Which of 11 crystals of space group F-43m has a Drude plasma energy of 4.78 eV, within 0.08 eV? We calculate the Drude plasma energy for one candidate at a time, with r2SCAN in the unnamed plane-wave code.

Earlier calculations give the Fermi velocity of each candidate. The table lists them.

```
candidate  mean Fermi velocity (×10⁵ m/s)
TaRuWMo                             4.179
TaAgPtRu                            4.909
AlNiWMo                             3.253
AlCu2Ru                             5.357
TaVRuW                              3.202
TiNbRhMo                            3.582
TiAlCuIr                            2.977
TiAlCuPt                            2.746
TiAlCuRh                            3.079
TiNbRuMo                            4.116
TiAlWMo                             2.592
```

The choice follows a trend from earlier results for crystals of space group F-43m: a higher Fermi velocity mostly comes with a higher Drude plasma energy.

1. The search begins with AlNiWMo, at a Drude plasma energy of 4.28 eV.
2. The value falls short. We choose TiNbRhMo, whose Fermi velocity of 3.582 ×10⁵ m/s is higher. The calculation yields 4.02 eV.
3. TiNbRhMo breaks the rule of thumb. Its result moves away from the target. The Fermi velocity alone does not decide. We continue. We need a higher value, so we move to a higher Fermi velocity. TaRuWMo has 4.179 ×10⁵ m/s and gives 4.78 eV.

So this crystal is the one we want. The search ends.